### Worked example: the pressure at which Si2GeSnO8 (Cmmm) reaches a given band gap

We wish to know the pressure at which the band gap of Si2GeSnO8 (Cmmm) comes to 4.970 eV, give or take 0.050 eV. Calculations with HSE06@PBE, carried out in GPAW 26.7.0, will settle the question. The crystal structures had been relaxed beforehand with PBEsol. Runs are available at 0, 5, 10, 15 and 20 GPa only, so the answer must be sought among these settings.

The opening run is made at 0 GPa, and it returns 4.464 eV. With the first run made at a limit of the range and its value too low, settings on only one side are left for consideration. 5 GPa is selected next. The result is 4.739 eV. A linear estimate from the last two runs puts the target at roughly 9.2 GPa. The nearest setting we can use is 10 GPa, and there the result is 4.998 eV. This is within the tolerance, so the search stops here.